We are looking for a density of 5.599 g/cm³, within 0.100 g/cm³, among 13 crystals that contain tellurium. The density is calculated for one crystal at a time, with rev-vdW-DF2 in VASP.

We already know the mean atomic mass of every candidate, as listed below.

```
candidate      structure  mean atomic mass (u)
WTeS               P-6m2                 114.5
Sn3Te2Se           P-3m1                 115.1
NiPTe3              C2/m                  94.5
HfMoTe2S2          P-6m2                  99.0
Ge4Te2SeS             Pm                  82.1
TaPtTe2Se2          P2/m                 131.5
CuBiTeCl2           Cmcm                  94.2
SnTe         zinc blende                 123.2
W4Te3Se4S             Pm                 122.2
Sn8Te2Se3S3           Pm                  96.1
SnPbTeSe          P4/nmm                 133.1
ZrTeSe2               Pm                  94.2
Sn4TeSeS2             Pm                  93.2
```

Earlier results for crystals that contain tellurium show that those with a higher mean atomic mass mostly have a higher density. We use this to guide the choice. First up is W4Te3Se4S, with a result of 9.141 g/cm³. Too high a result points to a lower mean atomic mass, and Ge4Te2SeS, at 82.1 u, is calculated next, yielding 5.368 g/cm³. Since the result is too low, CuBiTeCl2 comes next. Its mean atomic mass of 94.2 u is higher. The calculation gives 6.101 g/cm³. Since the result exceeds the target, the next candidate has a lower mean atomic mass. This is Sn4TeSeS2 (93.2 u), which gives 5.647 g/cm³. The result is close enough, so the search can stop here with this crystal.